The goal is a density of 10.07 g/cm³ for W2MoSi3Ge3 (I4mm), with a tolerance of 0.03 g/cm³. We vary the biaxial strain in the (001) plane and calculate each case with PBEsol in VASP. Only a fixed set of settings can be run: -2, -1, 0, +1 and +2 %.

Our first run is at 0 %. It yields 10.00 g/cm³. Here the result is too low. Since stretching a crystal usually lowers its density, we can tell where to look rather than guess. The next run uses -2 %, and it yields 10.31 g/cm³.

With the target between the results at -2 % and 0 %, the obvious next step is -1 %. It yields 10.16 g/cm³. No setting gives a result within the tolerance. The target, 10.07 g/cm³, lies between the results for the neighbours -1 % and 0 %. The closer of these is 0 %, at 10.00 g/cm³. If we interpolate linearly, the target would be reached at about -0.4 %.

The table below lists every run described above, in the order in which it was made.

```
strain (%)	density (g/cm³)
0	10.00
-2	10.31
-1	10.16
```